### Which of the crystals that contain tantalum reaches a target density

We search 12 crystals that contain tantalum for one with a density of 2.73 g/cm³ within 0.30 g/cm³, calculating the density with PBEsol in VASP for one candidate at a time.

Each candidate's mean atomic mass, known in advance, appears in the table below.

```
candidate          mean atomic mass (u)
TaCo2Ni (R-3m)                     89.4
TaSiGe2 (P-4m2)                    88.6
TiTa3C4 (P4/mmm)                   79.8
YTaB4 (Pmmm)                       52.2
K4TaGaCl12 (R-3m)                  46.2
TaVP2 (P4/mmm)                     73.5
Ta3Mo5 (Pmmm)                     127.8
TaAl2Co (Fmmm)                     73.5
TaS (NiAs type)                   106.5
TaSn (P6_3mc)                     149.8
Ta2Nb5N7 (C2/m)                    66.0
TaCo4W (F-43m)                    100.1
```

The choice follows a trend from earlier results for crystals that contain tantalum: those with a higher mean atomic mass mostly show a higher density.

A first calculation for Ta3Mo5 gives 13.18 g/cm³. This is too high, so we turn to a crystal with a lower mean atomic mass: K4TaGaCl12, with 46.2 u, gives 2.83 g/cm³. The result identifies this crystal as the one sought.